### Picking one of the crystals of space group R-3 by its band gap

The task is to find a crystal with a band gap of 1.782 eV among 15 crystals of space group R-3. A result within 0.200 eV counts. We run r2SCAN in VASP 6.6.1, one candidate at a time. The structures used here were not relaxed with the same method. They had been relaxed with PBEsol first.

Below is the known mean atomic mass of each candidate.

```
candidate  mean atomic mass (u)
La2MnFeO6                  48.5
ScGa3O6                    35.0
CuSnF6                     37.0
MgMn4S6                    39.7
Ba2TaSbO6                  67.3
ZnPtF6                     46.8
LiBi6Se8                  126.2
Li8SnO6                    18.0
La2TeO6                    55.7
La2ScAlO6                  44.6
ZnSiO3                     28.3
PdPt3Se8                  110.3
BaZrB2O6                   34.6
LaY3O6                     50.2
TaNbAg2O6                  58.6
```

For crystals of space group R-3, past results show a trend. When the mean atomic mass is higher, the band gap is mostly smaller. We let this guide the search. Candidate one is La2TeO6, with a result of 4.319 eV. Above the target, so the next candidate should have a higher mean atomic mass. PdPt3Se8, at 110.3 u, gives 0.000 eV. To bring the value up, the next candidate has a lower mean atomic mass: Ba2TaSbO6 (67.3 u). The result is 1.971 eV. So this is the crystal that matches the target of 1.782 eV. The search ends.